Determination of the pressure at which Rb2CdPbCl6 (P4/mmm) attains a target lattice parameter c

The question addressed was at which pressure the lattice parameter c of Rb2CdPbCl6 (P4/mmm) attains 10.343 Å, within 0.020 Å. It was answered by PET-MAD-S 1.6 calculations performed with UPET. Runs are available at 0, 1.5, 3 and 4.5 GPa only.

The starting point was 0 GPa, for which 10.740 Å was found. So far the result is too high. It is known that pressure usually shortens the lattice parameters. Accordingly, 3 GPa is chosen as the next setting, and 10.448 Å is obtained. A straight line through the last two runs reaches the target at about 4.1 GPa. The nearest available setting, 4.5 GPa, was used next and gave 10.340 Å. This lies within the tolerance, and the search is ended.

The following table lists every run in the sequence in which it was carried out.

| pressure (GPa) | c (Å) |
|---|---|
| 0 | 10.740 |
| 3 | 10.448 |
| 4.5 | 10.340 |